## Reaching a chosen minimum direct gap in CaSO4 (Cmcm) by adjusting the thickness of a film with (001) faces

This work finds, by r2SCAN calculations with VASP, the thickness of a film with (001) faces for which the minimum direct gap of CaSO4 (Cmcm) equals 6.98 eV to within 0.02 eV. We considered exclusively the values 3.5, 7, 10.5 and 14 Å.

We start at 3.5 Å and obtain 6.17 eV. An initial calculation at the limit of the range gave a value below the target. Only settings in one direction are therefore left, and 10.5 Å follows with 6.92 eV. Moving further in the same direction, we run at 14 Å and obtain 6.98 eV. Agreement with the target of 6.98 eV is within the tolerance, which concludes the search after three runs.

Below, the runs appear in the order in which they were made.

\begin{tabular}{lr}
\hline
thickness (Å) & minimum direct gap (eV) \\
\hline
3.5 & 6.17 \\
10.5 & 6.92 \\
14 & 6.98 \\
\hline
\end{tabular}